This section seeks, among 11 crystals that contain yttrium, one whose formation energy is -1.56 eV/atom within 0.10 eV/atom. Each candidate is calculated in turn with r2SCAN in the unnamed code. From earlier calculations, the mean nearest-neighbour distance is available for every candidate. These values appear in the table that follows.

| candidate | structure | mean nearest-neighbour distance (Å) |
|---|---|---|
| CaLiY6 | P-6m2 | 3.563 |
| BaYFe2O5 | P4/mmm | 2.125 |
| Y5In3O12 | P1 | 2.181 |
| LiY6Al | P-6m2 | 3.327 |
| YSc5In2N8 | R3m | 2.279 |
| YAlO3 | cubic perovskite | 1.993 |
| YAl4N5 | I4/mmm | 1.970 |
| YGaO3 | P6_3cm | 1.987 |
| Y3GaO | Pm-3m | 2.538 |
| LuYB4C4 | P4/m | 1.743 |
| Y3Zn2Ag | P4/mmm | 3.093 |

Within crystals that contain yttrium, earlier results show that the formation energy is mostly higher where the mean nearest-neighbour distance is larger. This tendency guides the selection. First, LiY6Al is calculated, giving a formation energy of -0.01 eV/atom. The result is too high, so the next candidate should have a smaller mean nearest-neighbour distance: Y3GaO, at 2.538 Å, which gives -1.55 eV/atom. Here the tolerance is met, and this crystal is the one that was looked for.